# Searching crystals that contain titanium for a target formation energy

To find a formation energy of -2.890 eV/atom within 0.090 eV/atom among 10 crystals that contain titanium, the candidates are calculated one by one with PBE in VASP 6.6.1. The table below lists the mean nearest-neighbour distance of every candidate, taken from earlier calculations.

| candidate | structure | mean nearest-neighbour distance (Å) |
|---|---|---|
| Ti3Bi4O12 | I4/mmm | 2.05 |
| Ti2MnIr | P4/mmm | 2.60 |
| Ba2TiRuO6 | C2/m | 2.14 |
| TiSi2O6 | C222 | 1.65 |
| Ti3Co2Si3 | Cmcm | 2.37 |
| Ti2O | CdI2 type | 2.15 |
| Ti2SnPb3O9 | Pmm2 | 2.03 |
| TiAlSb2 | P-4m2 | 2.72 |
| HfTi2TaO8 | P-4m2 | 1.98 |
| Ba3HfTi2O9 | P4mm | 2.17 |

Within crystals that contain titanium, earlier results link a larger mean nearest-neighbour distance to a higher formation energy in most cases. The candidates are chosen accordingly. The search starts with Ti3Co2Si3, whose formation energy comes out as -0.772 eV/atom. Too high a value calls for a smaller mean nearest-neighbour distance, so TiSi2O6 (1.65 Å) follows. It gives -2.864 eV/atom. The crystal therefore meets the requirement, and no further candidate is examined.